Target: an in-plane stress of 2.8 GPa for AlGa5P6 (Pm), within 0.5 GPa. Parameter: biaxial strain in the (001) plane. Method: PET-OMat-S in UPET. Runs are limited to -3, -1.5, +1.5 and +3 %.

At -3 %, the calculated value is -5.9 GPa. More stretching needs more tensile stress, and the value so far is too low. The next run accordingly uses +1.5 % and yields 2.5 GPa. At +1.5 %, the value of 2.5 GPa meets the target. No further runs are needed.